A search was made for the share of Cs replaced by Rb that brought the lattice parameter a of CsCl (CsCl type) to 5.5011 Å, within 0.0100 Å, using calculations with PET-OMAD-S in UPET. No settings other than 0, 33.3, 66.7 and 100 % could be used for the runs.

The first run, at 33.3 %, gave 5.6658 Å. This was higher than the target. A single result did not show in which direction to move, so the calculation was repeated at 100 %, which gave 5.4962 Å. As this was within the tolerance, the search stopped at that point.